Our question concerns ZnSnO3 (R32): what pressure brings its lattice parameter a to 5.2294 Å, give or take 0.0060 Å? To find out, we run SevenNet-0 calculations in SevenNet. Only 0, 5, 10 and 15 GPa are available as settings for the runs, and any answer must be chosen from among them.

At 0 GPa, where we start, the calculation gives 5.3471 Å. Since the value is too high and pressure usually shortens the lattice parameters, there is no need to test settings on the other side. The next run, at 5 GPa, produces 5.3013 Å.

If we draw a straight line through the two most recent results, it meets the target near 12.8 GPa. We therefore run at 15 GPa, the closest setting we can use, and get 5.2314 Å. That is close enough to the target of 5.2294 Å, and the search stops after three runs.